For Bi (P4/nmm), the pressure that gives a mean nearest-neighbour distance of 3.245 Å, within 0.001 Å, is sought with optB88-vdW calculations in VASP 6.6.1. Runs can be made at 0, 0.5, 1, 1.5 and 2 GPa and at no other settings.

A first calculation at 1 GPa yields 3.251 Å. Because pressure usually brings the atoms closer together, a value that is too high points to 1.5 GPa. That setting gives 3.245 Å. That is close enough to 3.245 Å, within tolerance, so no further run is made.